# Picking from crystals of space group P1 the crystal closest to a target minimum direct gap

Which of these 9 crystals of space group P1 has a minimum direct gap of 1.38 eV, within 0.10 eV? We find out by calculating one candidate after another with r2SCAN in VASP 6.6.1.

Each candidate with its mean atomic mass, which we already have:

```
candidate    mean atomic mass (u)
Al2GaInSbP3                 56.65
GeO2                        34.88
Mg2AsP7                     34.04
Si5Ge7N16                   31.18
Ag4SiGeS6                   60.38
TeH2O3                      29.60
Zn4SiGe3N8                  38.72
ZnCu2SnSe3S                 72.52
CdSiGeSnO7                  40.35
```

Earlier results for crystals of space group P1 show that those with a higher mean atomic mass mostly have a smaller minimum direct gap. That guides the choice here.

TeH2O3 first. Its minimum direct gap is 4.24 eV.

Too high. So next a crystal with a higher mean atomic mass: Al2GaInSbP3, whose mean atomic mass is 56.65 u. It gives 1.06 eV.

Too low, so we go to a lower mean atomic mass: CdSiGeSnO7 (40.35 u), which gives 3.23 eV.

After three runs, the search ends without a match. The rule behind the search, together with the results, puts the mean atomic mass of the wanted crystal between 40.35 u and 56.65 u, and no candidate we have not yet tried lies in that interval. The nearest result was for Al2GaInSbP3, with 1.06 eV.